Here we want to know what share of Th replaced by La brings the formation energy of ThCdIr (P-62m) to -0.6273 eV/atom, within a tolerance of 0.0040 eV/atom. Each step is a calculation with r2SCAN using the unnamed plane-wave code. In this tutorial, the only settings we can run are 0, 33.3, 66.7 and 100 %.

The first calculation, at 0 %, gives -0.6671 eV/atom. The first run already used a setting at the end of the range, and its value came out too low. That leaves only the settings on one side of it, so the next run uses 33.3 %. It gives -0.6511 eV/atom. The last step went the right way but not far enough, so we go further, to 66.7 %. This gives -0.6264 eV/atom. That is within the tolerance of the target, so the search is finished.

To keep track of what we did, the next table gathers each run in the order it was made.

| share replaced (%) | formation energy (eV/atom) |
|---|---|
| 0 | -0.6671 |
| 33.3 | -0.6511 |
| 66.7 | -0.6264 |